Selecting from crystals that contain silicon by maximum zone-centre phonon frequency without LO shift

Calculations with rev-vdW-DF2 in CP2K, one candidate at a time, are to find which of 13 crystals that contain silicon has a maximum zone-centre phonon frequency without LO shift of 600.54 cm⁻¹ within 20.00 cm⁻¹.

The table below lists the mean nearest-neighbour distance of every candidate, taken from earlier calculations.

```json
[
  {"candidate": "TiNbW2Si4", "structure": "Pmm2", "mean nearest-neighbour distance (Å)": 2.601},
  {"candidate": "SnSiO4", "structure": "Cmmm", "mean nearest-neighbour distance (Å)": 1.848},
  {"candidate": "Ti2Si", "structure": "R-3m", "mean nearest-neighbour distance (Å)": 2.472},
  {"candidate": "WSiGe", "structure": "I4mm", "mean nearest-neighbour distance (Å)": 2.644},
  {"candidate": "Si2SnC", "structure": "Fmm2", "mean nearest-neighbour distance (Å)": 2.008},
  {"candidate": "SiSn", "structure": "zinc blende", "mean nearest-neighbour distance (Å)": 2.634},
  {"candidate": "SiSnSe2S2", "structure": "P2/m", "mean nearest-neighbour distance (Å)": 2.461},
  {"candidate": "WSi2", "structure": "I4/mmm", "mean nearest-neighbour distance (Å)": 2.608},
  {"candidate": "ZrSiN2", "structure": "P4/mmm", "mean nearest-neighbour distance (Å)": 2.245},
  {"candidate": "SiS2", "structure": "Ibam", "mean nearest-neighbour distance (Å)": 2.146},
  {"candidate": "TiTaSiGe", "structure": "Pmmm", "mean nearest-neighbour distance (Å)": 2.596},
  {"candidate": "ZrSiC2", "structure": "Pmm2", "mean nearest-neighbour distance (Å)": 1.846},
  {"candidate": "SiGe", "structure": "wurtzite", "mean nearest-neighbour distance (Å)": 2.424}
]
```

The choice is guided by earlier results for crystals that contain silicon, in which the maximum zone-centre phonon frequency without LO shift is mostly lower where the mean nearest-neighbour distance is larger. For SiSnSe2S2, the first candidate, the maximum zone-centre phonon frequency without LO shift comes out as 413.33 cm⁻¹. This result is too low, so a crystal with a smaller mean nearest-neighbour distance is taken next: SiS2, with a mean nearest-neighbour distance of 2.146 Å. It gives 602.06 cm⁻¹. This crystal is therefore the one sought, found after two runs.